Calculations with PBE in CP2K 2026.2 are used to determine the biaxial strain in the (001) plane at which AlIn3P4 (P-43m) reaches a volume per atom of 25.3 Å³, allowing a deviation of 0.1 Å³. Calculations are available only at -2.4, -1.2, 0, +1.2 and +2.4 %, so the answer can be given only in terms of these settings.

At 0 %, the initial run produces 25.0 Å³.

The present value is too low. Given that stretching a crystal usually gives it more volume, the appropriate step is towards +1.2 %, and the run at that setting returned 25.3 Å³. No further calculation is required, as this result already lies within the tolerance.